## Finding the biaxial strain in the (100) plane that gives ThRh2Si2 (I4/mmm) the wanted density

I wanted to find the biaxial strain in the (100) plane at which ThRh2Si2 (I4/mmm) had a density of 9.8 g/cm³, to within 0.1 g/cm³, and ran r2SCAN calculations in the unnamed code to find it. I was limited to runs at -1.2, 0, +1.2 and +2.4 %, so no intermediate settings were tried.

I started at 0 %, which gave 9.6 g/cm³.

With the result too low, I used the fact that stretching a crystal usually lowers its density to pick the side of the next step. −1.2 % gave 9.8 g/cm³.

That matched the target of 9.8 g/cm³ within the tolerance, so I stopped.